Which of 8 crystals of space group R3 has an elastic constant C11 of 254.24 GPa, within 4.00 GPa? Candidates are calculated one by one, using MACE-MPA-0 in MACE.

Earlier calculations give the following values of mean nearest-neighbour distance for the candidates.

```
candidate       mean nearest-neighbour distance (Å)
TiCu2SnO6                                      1.98
Mg2Zn2Ge3SnO12                                 1.95
ScGa2BiO6                                      2.02
SrHfFe2O6                                      2.05
Pd3PtSi4                                       2.49
MgHf2ZnO6                                      2.05
Pd4Si3Ge                                       2.55
MgZr2ZnO6                                      2.05
```

Past results for crystals of space group R3 suggest that a larger mean nearest-neighbour distance mostly means a lower elastic constant C11, and this is used to guide the search. The first candidate is Pd4Si3Ge, with an elastic constant C11 of 163.09 GPa. This is below the target, so a crystal with a smaller mean nearest-neighbour distance was chosen next: SrHfFe2O6, whose mean nearest-neighbour distance is 2.05 Å. It gives 251.96 GPa. This crystal meets the requirement, and no further candidates need checking.